Searching crystals that contain indium for a target formation energy

The search asks which of 9 crystals that contain indium has a formation energy of −0.368 eV/atom, within 0.010 eV/atom. The formation energy is calculated with PBEsol in VASP 6.6.1, one candidate at a time.

Values of the mean nearest-neighbour distance for all candidates, taken from earlier calculations, appear in the following table.

```json
[
  {"candidate": "Ga3InP4 (P-43m)", "mean nearest-neighbour distance (Å)": 2.3876},
  {"candidate": "Zn3Al6In (P1)", "mean nearest-neighbour distance (Å)": 2.7555},
  {"candidate": "GaInAs2 (Pm)", "mean nearest-neighbour distance (Å)": 2.5070},
  {"candidate": "AlIn7Sb2P6 (Pm)", "mean nearest-neighbour distance (Å)": 2.5332},
  {"candidate": "InCuSiO4 (I2_12_12_1)", "mean nearest-neighbour distance (Å)": 1.7694},
  {"candidate": "AlGa3InAsP4 (Cm)", "mean nearest-neighbour distance (Å)": 2.3826},
  {"candidate": "Al3In3SbAs3P2 (P31m)", "mean nearest-neighbour distance (Å)": 2.4912},
  {"candidate": "InN (R3m)", "mean nearest-neighbour distance (Å)": 2.1590},
  {"candidate": "Al2Ga2InAs5 (R3m)", "mean nearest-neighbour distance (Å)": 2.4695}
]
```

Earlier results for crystals that contain indium show that those with a larger mean nearest-neighbour distance mostly have a higher formation energy, and this guided the choice of candidates.

A first calculation, for GaInAs2, returns −0.226 eV/atom.

To bring the value down, the search turns to Al2Ga2InAs5, which has a smaller mean nearest-neighbour distance of 2.4695 Å. Its result is −0.319 eV/atom.

Being above the target, this calls for a smaller mean nearest-neighbour distance. The next candidate is therefore AlGa3InAsP4, whose mean nearest-neighbour distance of 2.3826 Å leads to −0.368 eV/atom.

This crystal is the one that was looked for, and the search stopped here.